Selecting one of the crystals of four elements by its maximum zone-centre phonon frequency without LO shift

The search covers 14 crystals of four elements. The goal is a maximum zone-centre phonon frequency without LO shift within 100 cm⁻¹ of 1767 cm⁻¹, computed with rVV10 in the unnamed plane-wave code for one candidate after another.

The mean atomic mass of each candidate is known in advance and given below.

| candidate | structure | mean atomic mass (u) |
|---|---|---|
| HfSiSnC | R3m | 84.3 |
| GaB3As2N2 | Pmm2 | 35.0 |
| ScPbPCl2 | P-6m2 | 70.8 |
| RbKAl2H8 | Cmmm | 15.5 |
| GeBiSbS4 | R3m | 75.9 |
| PdIClO8 | R3 | 36.1 |
| H4CN2O | P-42_1m | 7.5 |
| SnBiSbTe4 | R3m | 137.1 |
| H4C9N2O | C2/m | 9.8 |
| TiSnPb2O6 | P4mm | 67.7 |
| Al2B2AsN3 | Pmm2 | 24.1 |
| Sc3BiTe2Se4 | Cm | 91.5 |
| H7C14IN2 | P-1 | 13.8 |
| ZrWTe2S2 | P-6m2 | 99.1 |

Earlier calculations on crystals of four elements show mean atomic masses and maximum zone-centre phonon frequencies without LO shift mostly moving in opposite directions: a higher mean atomic mass tends to come with a lower maximum zone-centre phonon frequency without LO shift. The search relies on this. The first candidate is Sc3BiTe2Se4, with a maximum zone-centre phonon frequency without LO shift of 256 cm⁻¹. The result lies below the target. A crystal with a lower mean atomic mass comes next, PdIClO8 (36.1 u), and gives 1106 cm⁻¹. Since the value falls short of the target, we pick H7C14IN2, with a lower mean atomic mass of 13.8 u. Its result is 3117 cm⁻¹. A linear estimate from the last two results places the target near a mean atomic mass of 28.8 u. The closest candidate left is Al2B2AsN3, at 24.1 u, which yields 1105 cm⁻¹. A straight line through the last two results puts the target at a mean atomic mass of about 20.7 u. Of the remaining candidates, RbKAl2H8 comes nearest (15.5 u) and gives 1788 cm⁻¹. This crystal is the one that was looked for, so the search ends after five runs.